Among 12 sheets that contain sulfur I want to find one with an electron affinity of 5.24 eV, within 0.06 eV. The electron affinity is computed with LDA in VASP 6.6.1 for one candidate after another. The geometries used here come from an earlier relaxation with PBE+D3(BJ), which is a different method. Here is the band gap of each candidate, as found in earlier calculations.

```
candidate,form,band gap (eV)
PtSnSe2S2,2 layers,0.677
Sb2S3,3 layers,1.084
HfSn2SeS5,2 layers,0.377
MoS2,single layer,1.793
GaInSeS,3 layers,0.794
PtS2,3 layers,0.486
Bi2Se2S,3 layers,0.321
ZrHf2Se3S3,2 layers,0.463
ZrS2,4 layers,0.774
TiSn4S10,2 layers,0.490
ZrHfS4,single layer,0.972
InS,2 layers,1.815
```

For sheets that contain sulfur, I know from earlier results that the electron affinity mostly falls as the band gap rises. Where I need a smaller electron affinity, I pick a candidate whose band gap is larger.

Starting with ZrHf2Se3S3, I get 5.48 eV.

Too high, then. I move to PtSnSe2S2, whose band gap is larger at 0.677 eV, and get 5.23 eV.

That is within the tolerance, so this is the crystal I was looking for.